### Searching crystals that contain hafnium for a crystal with the wanted band gap

Which of 12 crystals that contain hafnium has a band gap of 3.57 eV, to within 0.20 eV? I answer it with WC in SIESTA 5.4.2, one candidate after another. The formation energy of each candidate is known from earlier calculations and appears in the table below.

```json
[
  {"candidate": "CsHfTlF6", "structure": "P3m1", "formation energy (eV/atom)": -3.412},
  {"candidate": "Zr3HfN4", "structure": "Pm-3m", "formation energy (eV/atom)": -2.189},
  {"candidate": "HfTiSi", "structure": "P6_3/mmc", "formation energy (eV/atom)": -0.615},
  {"candidate": "HfTiSiGeO8", "structure": "I-4m2", "formation energy (eV/atom)": -2.890},
  {"candidate": "ZrHf2SiO8", "structure": "Pm", "formation energy (eV/atom)": -3.414},
  {"candidate": "HfTi2C3", "structure": "P-3m1", "formation energy (eV/atom)": -0.975},
  {"candidate": "HfVCN", "structure": "R3m", "formation energy (eV/atom)": -1.254},
  {"candidate": "ZrHfO4", "structure": "I-4m2", "formation energy (eV/atom)": -3.605},
  {"candidate": "Ba2HfPbO6", "structure": "P4/mmm", "formation energy (eV/atom)": -2.702},
  {"candidate": "HfWO5", "structure": "I4mm", "formation energy (eV/atom)": -2.693},
  {"candidate": "CsRbHfF6", "structure": "P3m1", "formation energy (eV/atom)": -3.708},
  {"candidate": "ZrHf2TaN4", "structure": "I-4m2", "formation energy (eV/atom)": -1.956}
]
```

The choice follows a trend from earlier results for crystals that contain hafnium: a higher formation energy mostly comes with a smaller band gap.

The first candidate is ZrHf2TaN4, with a band gap of 0.00 eV.

That is too low, so I take a crystal with a lower formation energy next: ZrHf2SiO8, whose formation energy is -3.414 eV/atom. It gives 2.62 eV.

The result falls short, so a crystal with a lower formation energy comes next. For CsRbHfF6 (-3.708 eV/atom) I get 7.49 eV.

Since the result lies above the target, I pick ZrHfO4, whose formation energy is higher at -3.605 eV/atom. It gives 3.93 eV.

I have no untried candidate left in the range that matters. The data and the search rule put the formation energy of the wanted crystal between -3.605 eV/atom and -3.414 eV/atom, yet every remaining crystal lies outside that window. ZrHfO4 comes closest with 3.93 eV.